We search 13 crystals of space group Cm that contain sulfur for one with an effective electron mass of 0.47 mₑ, within 0.03 mₑ, computing candidates one by one with PBEsol in VASP 6.6.1.

For each candidate, the minimum direct gap from earlier calculations is as follows.

| candidate | minimum direct gap (eV) |
|---|---|
| ZnCd5SeS5 | 0.99 |
| Zn2Cd2Te3S | 0.48 |
| Zn6TeSe3S2 | 1.06 |
| Hg4Te2SeS | 1.16 |
| Al3InS6 | 1.41 |
| Li4Nb4SO7 | 1.52 |
| Ge3Te2S | 0.44 |
| Cd5SeS4 | 0.84 |
| Mg3Cd3Se2S4 | 0.57 |
| ZrSnPb2S6 | 1.46 |
| Zn4Te3S | 0.63 |
| ZnCd3Se3S | 0.58 |
| KPH2SO3 | 4.70 |

Guiding the search is a trend seen earlier in crystals of space group Cm that contain sulfur, whose members with a larger minimum direct gap mostly show a larger effective electron mass.

First up is ZnCd5SeS5: 0.11 mₑ. Below target, so we choose a larger minimum direct gap. Li4Nb4SO7 (1.52 eV) gives 2.05 mₑ. A straight line through the last two results puts the target at a minimum direct gap of about 1.09 eV. Of the candidates left, Zn6TeSe3S2 comes nearest with 1.06 eV, and it gives 0.11 mₑ. A linear estimate based on the last two results gives a minimum direct gap of about 1.15 eV. Of the remaining crystals, Hg4Te2SeS is closest at 1.16 eV, and its result is 0.48 mₑ. Here the search ends, since this is the crystal that was looked for.